# Searching crystals of two elements for a chosen Young's modulus

Which of 8 crystals of two elements has a Young's modulus of 76.64 GPa, within 2.00 GPa? To answer this, we calculate the Young's modulus with PBEsol+D3(BJ) in GPAW, one candidate at a time.

Each candidate's mean nearest-neighbour distance has been calculated before, and the values are summarised below.

| candidate | structure | mean nearest-neighbour distance (Å) |
|---|---|---|
| ZnTe | zinc blende | 2.59 |
| ZnO | zinc blende | 1.96 |
| BaHg | CsCl type | 3.48 |
| ZnO | rock salt | 2.12 |
| Se3S | Im-3m | 2.70 |
| Li2S | Pnma | 2.39 |
| ZnS | zinc blende | 2.30 |
| ZnSe | zinc blende | 2.42 |

For crystals of two elements, a larger mean nearest-neighbour distance has mostly gone together with a lower Young's modulus in earlier results. We use this to decide which candidate to try. The search starts with Se3S, which gives 37.63 GPa. That is too low, so the next candidate should have a smaller mean nearest-neighbour distance: Li2S, at 2.39 Å. It gives 76.78 GPa. This crystal therefore meets the target, and the search stops after two runs.